Among 14 crystals that contain aluminium, we look for one with a band gap of 6.3 eV, to within 0.2 eV. Candidates are calculated one after another with B3LYP in the unnamed plane-wave code. The structures used here come from an earlier relaxation with PBE. The mean atomic mass of each candidate is already known and is listed below.

| candidate | mean atomic mass (u) |
|---|---|
| Al5AsP4 (R3m) | 33 |
| Sc4AlInN6 (Cmmm) | 34 |
| AlGa2InO6 (Cm) | 38 |
| AlCuSe2 (I-42d) | 62 |
| AlGa2InSe6 (Cm) | 76 |
| TaAlN2O (Cc) | 50 |
| AlN (rock salt) | 20 |
| Al2BiAs (P-4m2) | 84 |
| AlN (zinc blende) | 20 |
| Al2AsP (P-4m2) | 40 |
| AlN (wurtzite) | 20 |
| Al3In3Sb2AsP3 (P31m) | 70 |
| AlInSiGeO7 (P1) | 32 |
| AlGa2InS6 (Cm) | 47 |

Earlier results hold a useful trend for crystals that contain aluminium. Their band gaps mostly fall as their mean atomic masses rise, so a higher mean atomic mass points to a smaller band gap, and this guides the choice. Starting with AlGa2InSe6, the band gap comes out as 1.4 eV. The value falls short of the target. A crystal with a lower mean atomic mass is next, AlN (rock salt) with 20 u, and it gives 6.3 eV. The match is within the tolerance, so the search over crystals is complete.